The question was at which biaxial strain in the plane normal to [111] the pressure of Al (fcc) reaches -1.6 GPa, within 0.1 GPa. It was answered by calculations with PBE in the unnamed code. Only -2.5, -2.08, -1.67, -1.25, -0.83, -0.42, +0.42, +0.83, +1.25, +1.67, +2.08 and +2.5 % are available as settings for these runs.

At +1.25 %, the first run gave -0.9 GPa.
The run so far gave a value that is too high, and stretching a crystal lowers the pressure in it. This points towards +1.67 %, which was run next and gave -1.1 GPa.
A linear estimate from the last two runs puts the target at about +2.72 %, so the nearest setting available, +2.5 %, was used next. It gave -1.7 GPa.
This agrees with the target of -1.6 GPa within the tolerance. In total, three runs were made.